# Target density for Fe (I4/mmm): a search over the biaxial strain in the (001) plane

The aim here is to find the biaxial strain in the (001) plane that gives Fe (I4/mmm) a density of 8.362 g/cm³ within 0.010 g/cm³. All calculations were done with PBE in VASP 6.6.1. Only 0, +0.8, +1.6 and +2.4 % can be used as settings.

Starting at 0 %, I obtain 8.615 g/cm³. At this point the result was too high. It is known that stretching a crystal usually lowers its density, so the next run used +0.8 % and gave 8.530 g/cm³.

Drawing a straight line through the two most recent results puts the target at roughly +2.38 %. The nearest setting I can use is +2.4 %. It gives 8.365 g/cm³. The value is within the tolerance, so the search was complete after three runs.